Among 12 crystals that contain scandium, one is sought whose density is 5.7 g/cm³ within 0.2 g/cm³. Calculations with PBEsol in VASP are run on one candidate after another.

For guidance, here is the known mean atomic mass of each candidate.

| candidate | structure | mean atomic mass (u) |
|---|---|---|
| ScBiO3 | Pnma | 60 |
| ScInN2 | Pmma | 47 |
| Sc2GeTe4 | Cmme | 96 |
| Sc6Al3InN10 | Pm | 30 |
| Sc2GaIn2N5 | C2/m | 46 |
| GdScIr4 | F-43m | 162 |
| RbScTa2O6 | I-42m | 59 |
| Y2Sc6AlGaN10 | P1 | 34 |
| MgSc4P4O | P-43m | 34 |
| Sc2Hf4FeSb2 | Amm2 | 123 |
| LaMgScO4 | P4/nmm | 39 |
| ScAl2GaN4 | P3m1 | 28 |

In earlier results for crystals that contain scandium, the density was mostly higher where the mean atomic mass was higher. This helps decide which candidate to try.

1. The first candidate is MgSc4P4O. Its density comes out at 3.1 g/cm³.
2. That is too low, so next is a crystal with a higher mean atomic mass. This is ScBiO3, at 60 u, and it gives 7.7 g/cm³.
3. By a linear estimate, the target needs a mean atomic mass of about 49 u. Among the remaining crystals, ScInN2 is closest at 47 u. Its result is 5.6 g/cm³.

This crystal meets the target, and we stop.